Using MACE and MACE-MPA-0, the density is calculated for candidates from a set of 9 crystals that contain copper, one at a time, until a value within 0.1 g/cm³ of 5.1 g/cm³ is found. The following table gives the mean atomic mass of every candidate, which is available in advance.

| candidate | mean atomic mass (u) |
|---|---|
| Zr2CuSe4 (spinel) | 80 |
| MgCu4S5 (R3m) | 44 |
| CuSnO2 (P4/nmm) | 54 |
| Cu2SiGeAs2S2 (R3m) | 55 |
| KCu4O3 (P4/mmm) | 43 |
| NiCu2Se3 (P-6m2) | 70 |
| Cu3Si (P-6m2) | 55 |
| Mg2Cu3O5 (I-4m2) | 32 |
| AlCuAg2 (P4/mmm) | 77 |

In earlier results for crystals that contain copper, crystals with a higher mean atomic mass mostly also had a higher density, and this is used to direct the search.

The search begins with Mg2Cu3O5, which gives 4.5 g/cm³. The value is too low. KCu4O3, with its higher mean atomic mass of 43 u, is calculated next and yields 5.1 g/cm³. This crystal is the one sought, and the search ends.